This search looks for the pressure that gives InSbTe3 (Immm) a density of 6.99 g/cm³. The tolerance is 0.05 g/cm³. Each run uses MACE-MPA-0 in MACE. Only 0, 2, 4 and 6 GPa can be used. Other settings are not available for runs.

The opening run uses 0 GPa. It yields 6.33 g/cm³. So far the result is too low. Since pressure raises the density, the search moves to 2 GPa. That run gives 6.68 g/cm³. The last two runs define a straight line. It meets the target near 3.8 GPa. The run is made at 4 GPa, the nearest setting, and gives 6.99 g/cm³. That is close enough to 6.99 g/cm³. No further runs are needed.